**Finding the pressure that gives LiZnAs (half-Heusler) the wanted density**

The goal is a density of 4.743 g/cm³ for LiZnAs (half-Heusler), within 0.020 g/cm³. We vary the pressure and calculate each setting with r2SCAN in VASP 6.6.1. We can run the calculations only at 0, 1.5, 3, 4.5 and 6 GPa.

Our first run uses 3 GPa and returns 4.966 g/cm³. With the value too high, we turn to 0 GPa, because pressure raises the density. This run gives 4.748 g/cm³. The result falls within the tolerance, and we stop after two runs.